We have 10 films with (001) faces. We want one with an ionisation energy of 6.5 eV, give or take 0.1 eV. Each candidate is calculated separately with HSE06@PBE in GPAW 26.7.0. Keep in mind how the structures were prepared. They were relaxed earlier with r2SCAN.

Earlier calculations give the band gap of each candidate. The table below lists these values.

| candidate | crystal structure | film | band gap (eV) |
|---|---|---|---|
| AgCl(001) | rock salt | 13.6 Å | 2.4 |
| MgHf2O5(001) | Cmcm | 10.4 Å | 5.2 |
| TaInO4(001) | P2/c | 10.3 Å | 4.5 |
| BaTeO3(001) | P2_1/m | 13.5 Å | 3.9 |
| RbBSe3(001) | P2_1/c | 11.9 Å | 2.5 |
| NaCl(001) | rock salt | 14.0 Å | 6.4 |
| Sb2O3(001) | Pccn | 5.4 Å | 1.4 |
| RbF(001) | rock salt | 11.5 Å | 6.8 |
| Na2Be2O3(001) | P2_1/c | 7.4 Å | 4.5 |
| ZnF2(001) | rutile | 7.8 Å | 6.0 |

For films with (001) faces, a larger band gap mostly goes with a higher ionisation energy. Earlier results show this. It helps us pick the next candidate.

We start with TaInO4(001). The calculation gives 8.0 eV.

The target is lower than this. We move to a crystal with a smaller band gap. That is AgCl(001), at 2.4 eV. The result is 6.6 eV.

That is a match. The crystal meets the target of 6.5 eV, and the search ends after two runs.